For SiGe (P-6m2), the biaxial strain in the (10-10) plane was sought at which the maximum zone-centre phonon frequency without LO shift equalled 515.3 cm⁻¹ to within 1.0 cm⁻¹. The runs used Tersoff in LAMMPS. The workflow allowed runs at -1.5, -1, -0.5 and 0 % and at no other settings.

Starting at 0 %, the calculated value was 502.2 cm⁻¹.

A value that was too low came from the first run, which had used the setting at the end of the range. The search therefore continued with −1 % on the only side left, and this run gave 515.3 cm⁻¹.

The result lay close enough to the target of 515.3 cm⁻¹, so the search stopped here.